Matching a wanted maximum zone-centre phonon frequency without LO shift among crystals that contain cadmium

Can one of 14 crystals that contain cadmium reach a maximum zone-centre phonon frequency without LO shift of 641 cm⁻¹? A match within 20 cm⁻¹ counts. We test candidates one after another with MACE-MPA-0, run in MACE.

Earlier calculations give the volume per atom of each candidate. The table lists them.

```
candidate          volume per atom (Å³)
Zn4Cd2Te3S3 (Cm)                   26.7
CdCu2SiO4 (Ama2)                   12.6
BaCd (CsCl type)                   38.3
MgAlGa3CdS8 (R3m)                  20.0
Mn4CdO8 (C2/m)                     13.2
ThCdIr (P-62m)                     22.6
MgCd2SeS2 (P3m1)                   26.5
SmCd (CsCl type)                   27.8
TiCd2GeO6 (R3)                     12.1
MnCd5Te4Se2 (Cm)                   33.8
CdCo2Hg (Heusler)                  15.6
ZnCdSnO4 (Pmma)                    13.4
TiCdPd2 (P4/mmm)                   17.0
Zn2Cd2SeS3 (P3m1)                  24.0
```

Earlier results give a useful hint, at least for crystals that contain cadmium. The volumes per atom and maximum zone-centre phonon frequencies without LO shift mostly move in opposite directions. So a candidate with a larger volume per atom likely has a lower maximum zone-centre phonon frequency without LO shift.

1. The first candidate is BaCd. Its maximum zone-centre phonon frequency without LO shift comes out at 78 cm⁻¹.
2. To bring the value up, we need a smaller volume per atom. MgAlGa3CdS8 has 20.0 Å³ and gives 380 cm⁻¹.
3. That falls short. Next is TiCd2GeO6, whose volume per atom is smaller at 12.1 Å³. The calculation yields 652 cm⁻¹.

This crystal is the one that was sought, and the search stops.